Target: volume per atom of 22.0 Å³ ± 0.7 Å³ among 12 crystals that contain zinc. Candidates are calculated one by one with PBE+D4 in CP2K.

Known mean atomic mass of each candidate:

```
candidate         mean atomic mass (u)
Zn4Se3O (P-43m)                   64.3
ZnCdTeSe (Pmm2)                   96.1
Li2Zn (R3m)                       26.4
ZnHg3 (I4/mmm)                   166.8
ZnCu (R-3m)                       64.5
ZnSiN2 (R3m)                      30.4
MgZnH4O4 (P2/m)                   15.8
ZnCd3Te2SeS (Cm)                  96.1
Zn3CdO4 (Amm2)                    46.6
ZnIn2Se4 (I-42m)                  87.3
Zn2TeSe (P-4m2)                   84.3
CdZnS2 (R3m)                      60.5
```

Earlier results for crystals that contain zinc show that those with a higher mean atomic mass mostly have a larger volume per atom. This guides the choice of the next candidate.

The search starts at ZnIn2Se4, which gives a volume per atom of 27.0 Å³.

Too high, so a crystal with a lower mean atomic mass is next: CdZnS2 (mean atomic mass 60.5 u). It gives 22.3 Å³.

This crystal is the one that was looked for, and the search ends.